This section looks at the lattice parameter c of RuO4 (C2/c). We look for the pressure where it equals 7.8595 Å, within 0.0200 Å. All runs use r2SCAN+rVV10 in VASP. The runs are limited to 0, 2, 4 and 6 GPa.

The first result, at 2 GPa, is 7.9952 Å. The value so far is too high. We know that pressure usually shortens the lattice parameters. So the next run used 4 GPa. It gave 7.8580 Å.

This is within the tolerance, and the search is finished. An interpolation between the runs puts the exact value of 7.8595 Å at about 3.98 GPa.